The goal is the share of Ag replaced by Al at which Ag (fcc) has a lattice parameter a of 4.081 Å, to within 0.001 Å. Runs use PBE in VASP 6.6.1. The calculations can be run at 0, 25, 50, 75 and 100 % and at no other settings.

We start at 100 % and obtain 4.044 Å.

75 % is tried next and gives 4.078 Å. It was the only direction left, because the first run used an extreme setting and its value was too low.

The change was in the right direction but too small. A run at 50 % yields 4.083 Å.

The search ends without a match. The target of 4.081 Å falls between the results of the neighbouring settings 50 % and 75 %, and both miss it by more than the tolerance. 50 % comes closest, at 4.083 Å. Linear interpolation puts the target near 60 %.